### Finding the biaxial strain in the (001) plane at which NbWO5 (Amm2) reaches a target density

Target: a density of 6.12 g/cm³ (tolerance 0.02 g/cm³) for NbWO5 (Amm2), to be reached by adjusting the biaxial strain in the (001) plane. Method PBEsol, code VASP 6.6.1. No settings other than -2.4, -1.2, 0, +1.2 and +2.4 % can be run.

Run 1, at 0 %: 6.29 g/cm³. The result so far is too high, and stretching a crystal usually lowers its density. This points to +2.4 %. Result: 6.11 g/cm³. That meets the target of 6.12 g/cm³. Search complete.